**Crystals of space group Cm with a desired maximum zone-centre phonon frequency without LO shift**

Among 11 crystals of space group Cm, we seek one with a maximum zone-centre phonon frequency without LO shift of 413 cm⁻¹ ± 20 cm⁻¹, computing candidates in turn with PET-OMat-S using UPET. Previously calculated volumes per atom of the candidates are given below.

```json
[
  {"candidate": "Ga5In2Sb5As2", "volume per atom (Å³)": 29.8},
  {"candidate": "Zr3Hf3N4", "volume per atom (Å³)": 14.3},
  {"candidate": "Co4NiRh", "volume per atom (Å³)": 11.5},
  {"candidate": "Al4Cu4PdSn", "volume per atom (Å³)": 15.3},
  {"candidate": "Ge2SnTe2Se", "volume per atom (Å³)": 28.5},
  {"candidate": "Cd7Te3Se3S", "volume per atom (Å³)": 25.8},
  {"candidate": "AlIn3Bi2As2", "volume per atom (Å³)": 32.9},
  {"candidate": "GaIn3N4", "volume per atom (Å³)": 15.0},
  {"candidate": "Si4Ge7Pb3", "volume per atom (Å³)": 26.2},
  {"candidate": "Al6SbN5", "volume per atom (Å³)": 13.0},
  {"candidate": "Ga2In3BN6", "volume per atom (Å³)": 12.7}
]
```

The choice is guided by earlier results for crystals of space group Cm: those with a larger volume per atom mostly have a lower maximum zone-centre phonon frequency without LO shift.

The calculation begins with GaIn3N4 and yields 589 cm⁻¹. The result exceeds the target. Next is Cd7Te3Se3S, with a larger volume per atom of 25.8 Å³, which yields 193 cm⁻¹. Too low. A smaller volume per atom is needed, so Al4Cu4PdSn (volume per atom 15.3 Å³) is calculated, giving 370 cm⁻¹. No untried candidate has a volume per atom between 15.0 Å³ and 15.3 Å³, the interval implied by the results so far and by the rule guiding the search. The search therefore ends without a match. The closest result is 370 cm⁻¹, for Al4Cu4PdSn.